# Adjusting pressure to reach a target band gap in Se (P3_221)

This entry records a search for the pressure at which Se (P3_221) has a band gap of 0.300 eV, to within 0.010 eV. All runs use PBE+D3(BJ) in VASP 6.6.1. No settings other than 0, 0.5, 1 and 1.5 GPa could be computed in this series.

The initial run at 0 GPa returned 0.447 eV.
Because the first run was made at the extreme setting and its result was too high, the search can proceed in one direction only. The run at 1 GPa followed and gave 0.333 eV.
According to a linear estimate based on the last two runs, the target lies at about 1.29 GPa. The nearest possible setting is 1.5 GPa, and it gave 0.276 eV.
The target of 0.300 eV is bracketed by the results for 1 GPa and 1.5 GPa, which are neighbours among the available settings. Both miss the tolerance, so no setting is accepted. The result for 1.5 GPa is the closest, at 0.276 eV. By linear interpolation the target would be reached at about 1.29 GPa.